### Finding the biaxial strain in the (100) plane at which Ge2SiN4 (Cc) reaches a set mean nearest-neighbour distance

The task is to find the biaxial strain in the (100) plane at which Ge2SiN4 (Cc) has a mean nearest-neighbour distance of 1.7910 Å, to within 0.0010 Å. I use PBEsol in VASP for the runs. Runs are possible at -1.5, 0, +1.5 and +3 %, and at no settings outside this list.

Starting at 0 %, I get 1.7819 Å. At this point the result was too low. It is known that stretching a crystal usually moves its atoms apart, so the next run used +3 % and gave 1.7995 Å.

From the last two runs, a linear estimate gives roughly +1.6 %. I use +1.5 %, as close as the settings allow, and get 1.7906 Å. This result is close enough to the target of 1.7910 Å, and I end the search after three runs.